Calculations with r2SCAN in the unnamed plane-wave code, made for one candidate at a time, are used to identify which of 12 crystals of space group P-62m that contain germanium has a lattice parameter a of 7.00 Å, within 0.03 Å. Known values of the mean atomic mass for all candidates appear in the table below.

| candidate | mean atomic mass (u) |
|---|---|
| W6Si2Ge | 136.87 |
| Ti6Si2Ge | 46.22 |
| Fe6Ge2C | 54.70 |
| ScRuGe | 72.89 |
| Ti2Ge | 56.12 |
| Ti3Mo3SiGe2 | 67.20 |
| Ge | 72.63 |
| K4GeCS6 | 36.12 |
| TiVGe | 57.15 |
| TiNbGe | 71.13 |
| Fe6Ge2B | 54.57 |
| ScAgGe | 75.15 |

Earlier results for crystals of space group P-62m that contain germanium show that those with a higher mean atomic mass mostly have a larger lattice parameter a, and this guides the choice.

Calculation begins with TiVGe, which gives 6.84 Å. A higher mean atomic mass is needed after this low result, and Ti3Mo3SiGe2, at 67.20 u, is calculated next, giving 6.99 Å. Since its value falls within the tolerance, this crystal is the one sought.